Using VASP with LAK, I determine which of 12 crystals that contain aluminium has a band gap of 6.0 eV, to within 0.1 eV, by calculating one candidate after another. The crystal structures were relaxed beforehand with PBE. For every candidate I already have the mean atomic mass:

```
candidate            mean atomic mass (u)
AlIn5P6 (P-4m2)                     65.58
Al2O3 (Pna2_1)                      20.39
Al6GaAs6P (Imm2)                    50.87
SrAl2 (cubic Laves)                 47.19
AlIn2P3 (P-3m1)                     58.26
LaScAl2O6 (P3m1)                    33.38
AlGaCu2Se4 (I-4)                    67.46
AlInP2 (R3m)                        50.94
TaAl (R-3m)                        103.97
ZrAl2PbO6 (Imm2)                    44.84
AlGaIn3As5 (Cm)                     81.58
TiAl2Co2 (I4/mmm)                   43.94
```

Among crystals that contain aluminium, a higher mean atomic mass has mostly gone with a smaller band gap in earlier results. I let this guide my choice. My first calculation is for TaAl. It gives 0.0 eV. Since the result falls short of the target, I choose LaScAl2O6, with a lower mean atomic mass of 33.38 u. It yields 3.7 eV. Too low. The next candidate has a lower mean atomic mass: Al2O3 (20.39 u). The result is 6.0 eV. This crystal is the one I was looking for, so the search ends here.